Which of 9 films that contain phosphorus has an electron affinity of 2.736 eV, within 0.050 eV? To answer this, the electron affinity of one candidate after another is calculated with PBE+D3 in SIESTA 5.4.2. Structural relaxation was carried out in advance with PBEsol, and the values were calculated for those structures. The table below gives the band gap of each candidate, taken from earlier calculations.

| candidate | crystal structure | film | band gap (eV) |
|---|---|---|---|
| Ga5AsP4(11-20) | R3m | 7.8 Å | 1.17 |
| AlGa2P3(100) | I-4m2 | 3.9 Å | 2.04 |
| In5Sb2P3(100) | I-4m2 | 8.7 Å | 0.77 |
| GaInP2(11-20) | P3m1 | 4.0 Å | 1.92 |
| SbPO4(010) | P2_1/m | 18.2 Å | 3.56 |
| Al3AsP2(11-20) | P3m1 | 9.8 Å | 0.86 |
| GaIn3P4(11-20) | R3m | 8.2 Å | 1.38 |
| GaIn2As2P(010) | Imm2 | 6.2 Å | 0.16 |
| LuPO4(110) | I4_1/amd | 7.2 Å | 4.56 |

Previous work on films that contain phosphorus indicates that a larger band gap usually accompanies a smaller electron affinity. This relation helps decide which candidate to try next. For SbPO4(010), the first candidate, the result is 3.190 eV. The value is above the target. The next candidate therefore has a larger band gap: LuPO4(110), at 4.56 eV, gives 2.711 eV. The result falls within the tolerance, so this crystal is the one sought, found after two runs.